At which pressure does the mean nearest-neighbour distance of AlBiO3 (Pmm2) reach 2.024 Å, within 0.002 Å? Calculations with MACE-MPA-0 in MACE 0.3.16 answer this. The available settings are 0, 3, 6 and 12 GPa. No others can be used.

We start at 12 GPa. The result is 1.981 Å. The value so far is too low. It is known that pressure usually brings the atoms closer together. The next run therefore used 3 GPa and gave 2.013 Å.

By a linear estimate from the last two runs, the target lies near -0.1 GPa. The closest setting is 0 GPa. Its result is 2.025 Å. This is within the tolerance, and the search ends.

Each run is listed in the table below, in sequence.

| pressure (GPa) | mean nearest-neighbour distance (Å) |
|---|---|
| 12 | 1.981 |
| 3 | 2.013 |
| 0 | 2.025 |